The question for GaInAu2O4 (C2/m) is at which strain along [001] under uniaxial stress its volume per atom reaches 13.282 Å³, within 0.009 Å³. We are answering it with r2SCAN calculations in the unnamed code. Only -3, -2, -1 and 0 % are open to us as settings for the runs.

Starting from 0 %, we get 13.341 Å³. So far the result is too high. Since stretching a crystal usually gives it more volume, we moved to -2 % next, and that gave 13.219 Å³. A straight line through the last two runs reaches the target at about -1.0 %. The nearest setting we can use is -1 %, which gives 13.279 Å³. This is close enough to the target of 13.282 Å³, and we stop after three runs.